Which of the crystals of space group P3m1 that contain oxygen has the effective electron mass we want

Here we have 8 crystals of space group P3m1 that contain oxygen, and we want the one whose effective electron mass is 0.124 mₑ, within 0.020 mₑ. We'll compute effective electron mass candidate by candidate with PBE in Quantum ESPRESSO 7.5. Let's start from what we have: the minimum direct gap of every candidate, known from earlier calculations.

\begin{tabular}{lr}
\hline
candidate & minimum direct gap (eV) \\
\hline
CsLiSO & 1.026 \\
CsYWMoO8 & 4.212 \\
MgZnCd2O4 & 0.390 \\
YScBi2O6 & 1.960 \\
La2YAlO6 & 3.002 \\
BaSrSnPbO6 & 1.664 \\
LiYSO & 2.636 \\
LaScO3 & 3.667 \\
\hline
\end{tabular}

For crystals of space group P3m1 that contain oxygen, a larger minimum direct gap has mostly gone with a larger effective electron mass in earlier results, so that's a useful guide here. The first candidate is LaScO3, which gives 1.042 mₑ. The value being too high, the search turns to CsLiSO, which has a smaller minimum direct gap (1.026 eV). Its calculated value is 0.665 mₑ. Too high. Next is MgZnCd2O4, whose minimum direct gap is smaller at 0.390 eV, and it gives 0.114 mₑ. That matches the target of 0.124 mₑ within the tolerance, so this crystal is the one we wanted.